I tried to determine the biaxial strain in the (0001) plane at which Si2GeC (P3m1) reaches a volume per atom of 15.17 Å³, allowing a deviation of 0.02 Å³. All runs were done with PET-OMAD-S in UPET. I could only run the calculations at -1, -0.5, 0, +0.5 and +1 %.

My first run, at 0 %, gave 14.97 Å³. The value so far was too low. Since stretching a crystal usually gives it more volume, I moved to +0.5 %, which gave 15.07 Å³. Using the last two runs for a linear estimate, I expected the target at roughly +1.00 %. At +1 %, the closest setting I had, the result was 15.16 Å³. Because this result is within the tolerance of the target, I did not need any further runs.